### Determination of the biaxial strain in its plane at which ZrSnF6 (single layer) attains a specified ionisation energy

For ZrSnF6 (single layer), the biaxial strain in its plane is to be found at which the ionisation energy equals 7.758 eV within 0.005 eV. Runs are made with HSE06@PBE in GPAW 26.7.0. Structural relaxation was carried out in advance with PBE. Runs are limited to the following settings: -1, -0.5, 0, +0.5 and +1 %.

Starting at 0 %, the calculation yields 7.799 eV. The value is above the target, and the direction of change is not yet known, so +1 % is tried next. It gives 7.846 eV.

From a straight line through the two latest points, the target is expected at about -0.87 %. A run at -1 %, the nearest possible setting, gives 7.755 eV. The tolerance is met, and no further runs are needed. In all, three runs were made.